**Sr2Tl2PN (Pmmm): setting the lattice parameter a by pressure**

At which pressure does the lattice parameter a of Sr2Tl2PN (Pmmm) reach 4.5122 Å, within 0.0040 Å? Calculations with r2SCAN in VASP 6.6.1 answer this. Runs are possible only at 0, 0.5, 1 and 2 GPa.

A first calculation at 0 GPa returns 4.5427 Å.

Next is 1 GPa, chosen because pressure usually shortens the lattice parameters and the value so far is too high. It gives 4.5208 Å.

Not yet far enough. At 2 GPa, further along, the value is 4.5010 Å.

Between 1 GPa and 2 GPa lies the target, 4.5122 Å, but neither of these neighbouring settings comes within the tolerance. 1 GPa gives the closest result, 4.5208 Å. Interpolating linearly between the two results gives an estimate of about 1.43 GPa.